At which biaxial strain in the (0001) plane does the density of Ga2TeSe (P-3m1) come to 5.421 g/cm³, within a tolerance of 0.020 g/cm³? This is established through calculations with PBE+D3(BJ) using GPAW. For this purpose, computations are limited to the values -2, -1, 0, +1 and +2 %.

The first run, at -1 %, gives 5.352 g/cm³. The result so far is too low. The relation that stretching a crystal usually lowers its density determines the side on which the search continues, and the calculation at -2 % yields 5.432 g/cm³.

The result is therefore close enough to the target of 5.421 g/cm³, and the search ends after two runs. Interpolating between the calculated points, the target of exactly 5.421 g/cm³ would be reached at approximately -1.86 %.